Searching films with (110) faces that contain oxygen for a given minimum direct gap

Which of 14 films with (110) faces that contain oxygen has a minimum direct gap of 3.5 eV, within 0.1 eV? To answer this, the candidates are calculated one at a time with PBEsol in VASP. For each candidate, the mean nearest-neighbour distance is already known from earlier calculations. The following table gives these values.

```
candidate	crystal structure	film	mean nearest-neighbour distance (Å)
YVO4(110)	I4_1/amd	10.1 Å	1.8012
BiVO4(110)	I4_1/amd	10.3 Å	1.8073
Li2SiO3(110)	Cmc2_1	4.7 Å	1.6920
Zn2SiO4(110)	I-42d	7.5 Å	1.7000
Mg2Cd3O5(110)	–	9 Å, Mg at the surface	2.0437
ZnBe3O4(110)	Amm2	5.1 Å	1.5813
Mg3ZnO4(110)	P4/mmm	8.5 Å	2.0969
Mg2ZnSnO4(110)	I4mm	8.7 Å	2.0027
CaV2O6(110)	C2/m	10.3 Å	1.7578
LiInO2(110)	I4_1/amd	7.7 Å	2.0388
ZrSiO4(110)	I4_1/amd	9.4 Å	1.7212
NbGaO4(110)	C2/m	3.6 Å	1.8704
Cd5S3O2(110)	–	10 Å, O at the surface	2.3183
HfTiO4(110)	Pmc2_1	7.1 Å	1.8627
```

Earlier work on films with (110) faces that contain oxygen gives a rule. A larger mean nearest-neighbour distance mostly means a smaller minimum direct gap. The search follows this rule.

1. The first candidate is Mg2Cd3O5(110). Its minimum direct gap comes out as 0.9 eV.
2. This lies below the target. A crystal with a smaller mean nearest-neighbour distance is tried next: Li2SiO3(110), at 1.6920 Å. The result is 3.9 eV.
3. On a straight line through the last two points, the target lies at a mean nearest-neighbour distance of about 1.7389 Å. ZrSiO4(110), with 1.7212 Å, is nearest among those left. Its result is 4.4 eV.
4. The result for ZrSiO4(110) goes the wrong way. The mean nearest-neighbour distance is therefore not the only factor. The search continues. A larger mean nearest-neighbour distance is sought in the next candidate because the last result lies above the target. This leads to HfTiO4(110), with 1.8627 Å, which gives 3.5 eV.

That matches the target. No further crystal needs to be checked.